**Searching crystals that contain silver for a chosen bulk modulus**

We look for a crystal among 14 crystals that contain silver whose bulk modulus is 74 GPa, within 5 GPa. The bulk modulus is calculated with PET-OMat-S, using UPET 0.3.1, for one candidate after the other.

From earlier calculations, the candidates have the following values of formation energy.

```
candidate	structure	formation energy (eV/atom)
AgMo	P4/mmm	0.500
AgSbS2	R3m	-0.135
InAgSe2	P3m1	-0.358
Sr2AgAuP2	P-6m2	-0.842
CdAg2SnTe2Se2	Aem2	-0.230
Al7Ag	P-6m2	0.020
Cu7Ag2Pt3	P-4m2	-0.072
TaCuAg2Te2S2	Cmm2	-0.427
NiAgSn	I4/mmm	-0.014
NiAg	P4/mmm	0.281
CoCu3Ag	I4mm	0.148
Al6Ag2As3PTe4	Fmm2	-0.406
Y2AgAuSb4	P-4m2	-0.645
Cd3CoNi3Ag	P4mm	0.203
```

Earlier results for crystals that contain silver show that those with a higher formation energy mostly have a higher bulk modulus. We use this to guide the choice of the next candidate.

A first calculation for Y2AgAuSb4 gives 67 GPa.

That is too low. Moving to a higher formation energy, we take Al6Ag2As3PTe4, whose formation energy is −0.406 eV/atom. Its result is 54 GPa.

The result for Al6Ag2As3PTe4 moved away from the target, against the rule of thumb. So the formation energy is not all that counts. The search goes on. Since the result is below the target, we look for a higher formation energy. CdAg2SnTe2Se2, at −0.230 eV/atom, gives 37 GPa.

With CdAg2SnTe2Se2, the value moved away from the target. The rule of thumb does not hold here, which means the formation energy is not all that counts. We continue. Since the result is below the target, we look for a higher formation energy. Al7Ag, at 0.020 eV/atom, gives 77 GPa.

This result meets the tolerance, so this crystal is the one we wanted.